The share of P replaced by As at which VP (NiAs type) reaches the wanted lattice parameter a

To find the share of P replaced by As that gives VP (NiAs type) a lattice parameter a of 3.23 Å (within 0.01 Å), I ran GPAW with PBEsol at several settings. Keep in mind that the settings are limited to 0, 33.3, 50, 83.3 and 100 %.

At 83.3 %, the result was 3.21 Å. That was below the target, and one run can't show the direction. A second run at 33.3 % gave 3.15 Å. From the last two runs, a linear estimate gives roughly 100 %. So I ran 100 %, the nearest setting. That gave 3.23 Å. This lies within the tolerance of the target. The search took three runs.